# Searching single layers for a target in-plane Young's modulus

The aim is to find, among 11 single layers, a crystal whose in-plane Young's modulus is 68 N/m within 3 N/m. We use CHGNet 0.3.0 in the chgnet package and calculate one candidate at a time.

The mean nearest-neighbour distance of each candidate is known from previous calculations and is given in the table.

```
candidate,mean nearest-neighbour distance (Å)
TiO2,1.9820
SnO2,2.1258
Hf3Te2SeS3,2.6236
Si5C3,1.8472
Si3C5,1.5980
PbSe,3.0335
HfTeSe,2.7582
SnSeS,2.6502
Hf2Te3Se,2.7703
HfSeS,2.5907
CrCl3,2.3594
```

Among single layers, a larger mean nearest-neighbour distance has in earlier results mostly gone with a lower in-plane Young's modulus, and we use this to pick the next candidate. Our first choice is SnSeS, with a result of 24 N/m. Too low, so we pick a smaller mean nearest-neighbour distance. For SnO2, with 2.1258 Å, we get 93 N/m. From the last two results, a linear estimate suggests a mean nearest-neighbour distance of about 2.3158 Å. We take CrCl3, the nearest remaining crystal at 2.3594 Å, and get 29 N/m. The search ends here without a match. Going by the results so far and the rule that guided the search, the crystal we want should have a mean nearest-neighbour distance between 2.1258 Å and 2.3594 Å, but none of the candidates we have not yet tried falls in that range. The closest result was that of SnO2, at 93 N/m.